The question here is at which pressure the Drude plasma energy of YCu (CsCl type) reaches 5.296 eV, within 0.009 eV. We answer it with PBEsol calculations in VASP 6.6.1. We can run the calculation at 0, 1, 2, 3 and 4 GPa, and at no other setting.

A first run at 0 GPa yields 5.233 eV. Since the first run, at the very edge of the range, fell short of the target, the search could only move one way. The run at 1 GPa followed and returned 5.269 eV. Following a straight line through the last two runs leads to roughly 1.7 GPa. The closest available setting, 2 GPa, yields 5.313 eV. No setting reaches the target of 5.296 eV within the tolerance. The neighbouring settings 1 GPa and 2 GPa give results on either side of it, but neither is close enough. The closest is 2 GPa, with 5.313 eV. A straight line between the two results reaches the target at about 1.6 GPa.

The table below lists all of the runs described above, in the order in which they were made.

```
pressure (GPa),Drude plasma energy (eV)
0,5.233
1,5.269
2,5.313
```